Finding the pressure that gives Ta (bcc) the wanted mean nearest-neighbour distance

The question is at which pressure the mean nearest-neighbour distance of Ta (bcc) reaches 2.8544 Å, within 0.0040 Å. I answer it with CHGNet 0.3.0 calculations in the chgnet package. The settings open to me are 0, 5, 10 and 20 GPa. Nothing in between can be run.

At 0 GPa the result is 2.8786 Å. It is known that pressure usually brings the atoms closer together. The value I have is too high, so I stepped to 10 GPa on the appropriate side and obtained 2.8353 Å. The straight line through the last two results meets the target at about 5.6 GPa. At 5 GPa, the closest setting, the result is 2.8546 Å. This is close enough to the target of 2.8544 Å, and the search ends after three runs.